Finding the biaxial strain in the (0001) plane that gives Sb2TeSeS (R3m) the wanted mean nearest-neighbour distance

The goal is a mean nearest-neighbour distance of 2.864 Å for Sb2TeSeS (R3m), with a tolerance of 0.001 Å, and the setting we vary is the biaxial strain in the (0001) plane. Each run is a PBE+D3(BJ) calculation in CP2K. Runs exist for -2.25, -1.5, -0.75 and 0 %. Those are the only settings we can pick from.

The first run, at 0 %, gives 2.878 Å. The value so far is too high. We know that stretching a crystal usually moves its atoms apart, so the next setting should lie on the side that corrects this. That points to -1.5 %, which gives 2.864 Å. That is within the tolerance, so the search ends here, after two runs.